Using MACE-MPA-0 in MACE 0.3.16, we looked for the biaxial strain in the (0001) plane at which the volume per atom of Cd4Te3Se (P3m1) equals 35.81 Å³ to within 0.09 Å³. The settings open to us are -2, -1, 0, +1 and +2 %, and no runs are possible in between.

The search begins at +1 %, where the value is 35.65 Å³. Our current value is too low. Physics points the way here: stretching a crystal usually gives it more volume. Following that, we moved to +2 % and obtained 36.10 Å³. Between the neighbouring settings +1 % and +2 % the result passes the target of 35.81 Å³, yet neither of them lands within the tolerance. The closest we can get is +1 %, which gives 35.65 Å³. A linear estimate between the two places the target at about +1.4 %.